The aim here is to find the biaxial strain in the (0001) plane at which GaInAs2 (R-3m) attains a volume per atom of 21.931 Å³, to within 0.020 Å³. The answer comes from calculations with PBE, run in VASP 6.6.1. Within this study, a crystal can be computed at -1.6, -0.8, 0, +0.8 and +1.6 % only.

An initial run is made at +0.8 %, and it gives 21.774 Å³. It is well established that stretching a crystal usually gives it more volume. As the current result was too low, the setting +1.6 % was the sensible next choice, and it returned 21.927 Å³. With this result inside the tolerance, the search is complete after two runs.